Question: at which pressure does the density of YCuSO (Pmm2) reach 5.65 g/cm³, within 0.04 g/cm³? Answered with PBE calculations in CP2K. The available settings are 0, 5, 10, 15 and 20 GPa, and no runs can be made at other values.

Starting at 0 GPa, the result is 4.77 g/cm³.

The last result is too low, and pressure raises the density. The next run therefore uses 10 GPa and gives 5.26 g/cm³.

The last two points put the target near 18.0 GPa on a straight line. Run at 20 GPa, the nearest available, gives 5.64 g/cm³.

Result at 20 GPa: 5.64 g/cm³, which meets the target.